### Longitudinal speed of sound of TiB2 (P6/mmm) as a function of share of Ti replaced by Zr

Sought: the share of Ti replaced by Zr that gives TiB2 (P6/mmm) a longitudinal speed of sound of 9.698 km/s, within 0.100 km/s. All runs were made with PBEsol in VASP. No settings other than 0, 33.3, 66.7 and 100 % were considered in the calculations.

A first run is made at 66.7 %. It gives 10.083 km/s.
The result lies above the target. To find the direction, a second run is performed at 33.3 %, which yields 10.731 km/s.
By a linear estimate from the last two runs, the target lies at about 87 %. The run is made at the nearest available setting, 100 %, and gives 9.635 km/s.
The target 9.698 km/s is thereby reached within the tolerance, and no further runs were made.